**Biaxial strain in its plane needed to reach a target film height in CuSnO2 (single layer)**

The task is to find the biaxial strain in its plane at which CuSnO2 (single layer) has a film height of 1.55 Å, to within 0.01 Å. The calculations use PET-MAD-S 1.6 in UPET 0.3.1. The data set covers the settings -1.5, -0.75, 0, +0.75 and +1.5 % and no others.

The search starts at +1.5 %, and the value there is 1.44 Å.

Run one used an extreme setting and fell short of the target. With only one direction left to try, +0.75 % came next and gave 1.47 Å.

The last two results, joined by a straight line, reach the target at about −1.25 %. Taking the nearest available setting, −1.5 %, gives 1.55 Å.

The value is within the tolerance, which completes the search after three runs.

The following table gathers the runs from the text above, kept in the order in which they were done.

```
strain (%)  height (Å)
1.5               1.44
0.75              1.47
−1.5              1.55
```